There are 12 crystals that contain magnesium to choose from. We look for one with a band gap of 1.82 eV, within 0.30 eV. The band gap is calculated with r2SCAN+D4 in VASP 6.6.1, one candidate at a time. These calculations start from structures relaxed with r2SCAN. The table below lists the candidates with their known mean atomic mass.

```
candidate           mean atomic mass (u)
MgZnCu6 (P4/mmm)                   58.87
MgSb2O6 (P4_2/mnm)                 40.42
Mg5ZnO6 (P-6m2)                    23.57
Ca3MgF8 (Pm-3m)                    24.71
MgZnCd2O4 (Amm2)                   47.31
MgAg3 (Cu3Au type)                 86.98
Mg7HgTe8 (Pm)                      86.97
CaMg3F8 (Pm-3m)                    22.08
Na2Mg3P2S (P4/mmm)                 26.61
MgZnS2 (R3m)                       38.45
MgZnIn2Si2N6 (P1)                  38.29
MgZnCd2Te4 (Amm2)                 103.11
```

We know something about crystals that contain magnesium from earlier results. When their mean atomic mass rises, their band gap mostly falls. So a candidate with a higher mean atomic mass likely has a smaller band gap.

First comes Ca3MgF8. The calculated band gap is 7.14 eV.

We are above the target. Next is Mg7HgTe8, with a higher mean atomic mass of 86.97 u. Its result is 1.74 eV.

The value agrees with 1.82 eV within the tolerance. So this crystal is the one we wanted.